We require a crystal, from 16 crystals that contain lithium, whose formation energy is -0.82 eV/atom (tolerance 0.10 eV/atom). Each candidate is calculated in turn with SevenNet at the SevenNet-l3i5 level.

Earlier calculations give the following values of mean nearest-neighbour distance for the candidates.

```
candidate  structure  mean nearest-neighbour distance (Å)
NaLiTe2         P3m1                               2.9523
KLiNb2O6         R32                               2.1045
Sr3LiNbO6       R-3c                               2.1808
SrLiAl      P6_3/mmc                               3.1239
LiCuO           Cmcm                               1.8639
LiTaGeO5        C2/c                               1.8461
Li2VSeS         Cmm2                               2.4458
KLiBi2O6         R32                               2.1791
LiBi          P4/mmm                               3.1984
LiBi       CsCl type                               3.1210
LiTaO3          Cmcm                               1.9226
NaLi2F3         P2/m                               2.1240
LiMg       CsCl type                               2.9701
Li6SbAsO8         P2                               1.9593
LiLa2TaO6     P2_1/c                               2.1026
LiSbSeO          R3m                               2.4631
```

Among crystals that contain lithium, a larger mean nearest-neighbour distance has generally gone with a higher formation energy in earlier results, and the search is steered accordingly. The first candidate is KLiNb2O6, with a formation energy of -2.38 eV/atom. This is below the target, so a crystal with a larger mean nearest-neighbour distance was chosen next: NaLiTe2, whose mean nearest-neighbour distance is 2.9523 Å. It gives -0.68 eV/atom. The value exceeds the target. We therefore moved to LiSbSeO, whose mean nearest-neighbour distance is smaller at 2.4631 Å, and obtained -0.79 eV/atom. This crystal fits the target, and the search stops here.